## Finding the share of S replaced by Se at which SnS2 (R-3m) reached a chosen band gap

I wanted to know at which share of S replaced by Se the band gap of SnS2 (R-3m) would come to 0.74 eV, within 0.03 eV. This was worked out with LDA calculations in GPAW 26.7.0. All crystals had first been relaxed with r2SCAN+D3(BJ), and these structures were then used for the calculations. Runs were possible only at the settings 0, 33.3, 66.7, 91.7 and 100 %, so the calculations were limited to these values.

The first run, at 0 %, gave 1.17 eV. The value from the first run was too high, and that run had been made at one end of the range of settings. This left only settings on one side, and of these 33.3 % was run next, giving 0.72 eV. As this was close enough to 0.74 eV, the search was finished.